At which biaxial strain in the (001) plane does the volume per atom of BaSrRu2O6 (P4/mmm) come to 12.287 Å³, within 0.010 Å³? Calculations with PBEsol in VASP are used to answer this. Runs are possible at -1.5, -1, -0.5 and 0 % only, so the answer has to be one of these settings.

With the setting at -0.5 %, the first result is 12.202 Å³.

So far the result is too low, and because stretching a crystal usually gives it more volume, the search moves to 0 %. There the calculation gives 12.288 Å³.

This is within the tolerance, and the search ends after two runs.

Interpolation between the runs puts the setting for exactly 12.287 Å³ at about -0.006 %.